### Searching crystals of space group Pm for a target effective hole mass

This search goes through 15 crystals of space group Pm until one reaches an effective hole mass of 0.376 mₑ within 0.030 mₑ. Calculations use PBEsol in VASP, one candidate at a time.

The band gap of each candidate is known from earlier calculations:

| candidate | band gap (eV) |
|---|---|
| Cs2Mg2I3BrCl2 | 3.7 |
| SiGe2SnO8 | 1.7 |
| Mg3ZnSeS3 | 2.5 |
| Al3InS4 | 1.7 |
| La8SeS7O4 | 1.9 |
| NaCuH2S2 | 1.5 |
| Zn5HgSe6 | 0.6 |
| In4SeS3 | 0.7 |
| Al3GaInSb5 | 0.3 |
| BiSbP2O8 | 3.6 |
| K6Au2Si3Ge5 | 0.6 |
| Mg4TeSeS2 | 1.7 |
| ScAlN2 | 0.6 |
| Sc3GaN4 | 1.0 |
| Al6Sb2AsP3 | 0.6 |

Previous results for crystals of space group Pm show band gap and effective hole mass rising together in most cases, with a larger band gap usually paired with a larger effective hole mass. This guides the selection.

1. The search begins with La8SeS7O4, whose effective hole mass is 0.944 mₑ.
2. Too high. The next candidate, Al3GaInSb5, has a smaller band gap of 0.3 eV and gives 0.116 mₑ.
3. A straight line through the last two results puts the target at a band gap of about 0.8 eV. Of the remaining candidates, In4SeS3 comes nearest (0.7 eV) and gives 0.308 mₑ.
4. A linear estimate from the last two results points to a band gap near 0.8 eV. The closest remaining candidate is Sc3GaN4, at 1.0 eV, with a result of 0.387 mₑ.

It is the crystal that was looked for, found after four runs.